Among 9 crystals of space group P-3m1, which reaches a Fermi velocity of 5.49 ×10⁵ m/s to within 0.30 ×10⁵ m/s? SIESTA calculations with LDA, one candidate at a time, will tell.

Table: volume per atom of each candidate, from earlier calculations.

```
candidate  volume per atom (Å³)
PtSb2                    22.962
HfMoC2                   11.450
NiCu2Ag                  12.108
InCu2Ag                  15.063
AlMoN2                    8.964
TiAl                     16.025
PtPb2                    24.965
TaVN2                     9.395
TiVN2                     8.890
```

Among crystals of space group P-3m1, a larger volume per atom has mostly gone with a higher Fermi velocity in earlier results, and the search uses this.

First run: TaVN2, giving 3.02 ×10⁵ m/s. The result is below the target. We move to a larger volume per atom and take InCu2Ag (15.063 Å³), which gives 9.73 ×10⁵ m/s. A straight line through the last two results gives a target volume per atom of about 11.481 Å³. HfMoC2, at 11.450 Å³, is the closest one left and yields 3.35 ×10⁵ m/s. Linear estimate: volume per atom ≈ 12.662 Å³. Closest remaining candidate: NiCu2Ag, at 12.108 Å³. Result: 5.55 ×10⁵ m/s. The crystal fits the target 5.49 ×10⁵ m/s. The search is finished.